## Locating a crystal with a given Fermi velocity among crystals of the WC type

The search is among 12 crystals of the WC type. The target is a Fermi velocity of 3.711 ×10⁵ m/s, within 0.200 ×10⁵ m/s. Calculations are made singly, with WC in FLEUR. A separate method, PBE, was used earlier to relax the structures.

The mean atomic mass of each candidate is available beforehand. It is shown here.

```
candidate  mean atomic mass (u)
NbC                       52.46
VC                        31.48
InN                       64.41
CoCu                      61.24
MoP                       63.46
WN                        98.92
WP                       107.41
TiAg                      77.87
TiCu                      55.71
TaC                       96.48
CoRh                      80.92
TiAl                      37.42
```

Earlier results for crystals of the WC type show that those with a higher mean atomic mass mostly have a higher Fermi velocity. This is used to guide the choice. First, MoP is calculated. The result is 6.037 ×10⁵ m/s. The value is too high. The next candidate, VC, has a lower mean atomic mass (31.48 u). For it, 2.539 ×10⁵ m/s is obtained. A straight line through the last two results puts the target at a mean atomic mass of about 42.19 u. Of the crystals left, TiAl comes nearest, with 37.42 u. It gives 2.932 ×10⁵ m/s. A linear estimate points to a mean atomic mass of about 49.19 u. Among the remaining crystals, NbC is closest (52.46 u). For it, 3.611 ×10⁵ m/s is found. The crystal sought has therefore been found.